The aim here is to find the biaxial strain in the (100) plane at which the in-plane stress of ZnCdO2 (P-4m2) reaches 0.796 GPa within 0.200 GPa, using PBEsol calculations in SIESTA. Runs are available at -1, -0.5, +0.5 and +1 % and at no other settings, which means the setting in question can only be one of these.

At −0.5 %, the first value obtained is −0.888 GPa. It is known that more stretching needs more tensile stress. With the current value too low, this pointed the search toward +0.5 %, and the run there gave 0.862 GPa. The result is within the tolerance of the target, which concludes the search. Between the runs, a value of exactly 0.796 GPa would correspond to about +0.462 %.